Which of these 13 crystals that contain potassium reaches an effective hole mass of 1.072 mₑ, within 0.080 mₑ? We find out by running LDA in GPAW on one candidate after another.

Earlier calculations give us the minimum direct gap of every candidate, listed below.

```
candidate,minimum direct gap (eV)
KScTe2 (R-3m),1.151
KGaF4 (I-4m2),5.272
CsKO (half-Heusler),2.471
RbKH4N2 (Pm),2.176
RbKPb2O3 (R-3m),1.355
K2Se3 (Cmc2_1),0.712
KNa5S6 (Amm2),1.613
KSnP (P6_3mc),0.945
KLaZr2O6 (I-42m),3.817
K2BrCl (R-3m),4.483
RbKPb2Cl6 (P4/mmm),1.440
KNbO2 (P6_3/mmc),1.527
K2LiBiCl6 (P4/mmm),1.309
```

Earlier results give a guide for crystals that contain potassium: when the minimum direct gap is larger, the effective hole mass is mostly larger as well.

1. First up is KSnP, with an effective hole mass of 0.357 mₑ.
2. Below the target, so we choose RbKH4N2, whose minimum direct gap of 2.176 eV is larger, and obtain 1.417 mₑ.
3. Going by a straight line through the last two points, a minimum direct gap of about 1.775 eV should hit the target. The nearest candidate left is KNa5S6 (1.613 eV), giving 1.045 mₑ.

That is within the tolerance, so the search is over.